## Pressure as a control parameter for the Fermi velocity of NbAu2 (P6/mmm)

It is to be determined at which pressure the Fermi velocity of NbAu2 (P6/mmm) reaches 6.94 ×10⁵ m/s, within 0.02 ×10⁵ m/s. This is answered by calculations with MS-PBEl in VASP 6.6.1. No setting other than 0, 4, 8 and 12 GPa can be used in a run.

At 0 GPa, a value of 6.65 ×10⁵ m/s is obtained in the first run. Because the first run was placed at the end of the available range and its value was too low, the search is restricted to the settings on one side. The next run uses 8 GPa, and 6.94 ×10⁵ m/s is obtained. This result is accepted as within the tolerance, and the search is concluded.